### Finding a crystal with a set effective hole mass among crystals that contain cadmium

We searched 11 crystals that contain cadmium for an effective hole mass of 0.14 mₑ within 0.01 mₑ, running r2SCAN+SOC in the unnamed code on one candidate at a time. Earlier calculations had given the band gap for every candidate, as listed below.

| candidate | structure | band gap (eV) |
|---|---|---|
| CdAg2SiTe4 | I-42m | 0.45 |
| Cd2SiGeAs2P2 | C2 | 1.16 |
| Cd2SiGeP4 | I-4 | 1.61 |
| Cd3SeS2 | Imm2 | 1.26 |
| MgCd5Te3Se3 | P3m1 | 0.60 |
| ZnCd2HgSe4 | Cm | 0.58 |
| ZnCdHgSe3 | P3m1 | 0.31 |
| Cd2SiGeAs4 | I-4 | 0.54 |
| BeCdHgSe3 | P3m1 | 0.55 |
| MgCdHgSe3 | P3m1 | 0.57 |
| CdHgSnSe3 | P3m1 | 0.51 |

Among crystals that contain cadmium, earlier results had shown that the effective hole mass was mostly larger where the band gap was larger. We used this to pick candidates.

First, Cd2SiGeP4 was calculated and gave 0.27 mₑ. The value exceeded the target, so we moved to a smaller band gap and took Cd2SiGeAs2P2 (1.16 eV), which gave 0.19 mₑ. This was too high, so the next candidate had a smaller band gap: MgCd5Te3Se3, at 0.60 eV. It gave 0.25 mₑ. The step to MgCd5Te3Se3 led away from the target, against expectation, so the band gap did not tell the whole story. The search continued. To bring the value down, we picked ZnCdHgSe3, with a smaller band gap of 0.31 eV, and obtained 0.10 mₑ. The linear estimate pointed to a band gap of about 0.39 eV. Among the remaining candidates, CdAg2SiTe4 was nearest with 0.45 eV, and it gave 0.14 mₑ. This was the crystal being looked for, and the search ended there.